At which biaxial strain in the (001) plane does the volume per atom of NbCu3S4 (P-43m) reach 19.95 Å³, within 0.06 Å³? We answer this with LDA calculations in GPAW. The calculations can be run at -1.2, 0, +1.2 and +2.4 % and at no other settings.

The first run, at 0 %, gives 19.18 Å³. The value so far is too low. Since stretching a crystal usually gives it more volume, the next setting is +2.4 %, which gives 19.98 Å³. This matches the target of 19.95 Å³ within tolerance. The search stops after two runs. By interpolation, the setting for exactly 19.95 Å³ is about +2.31 %.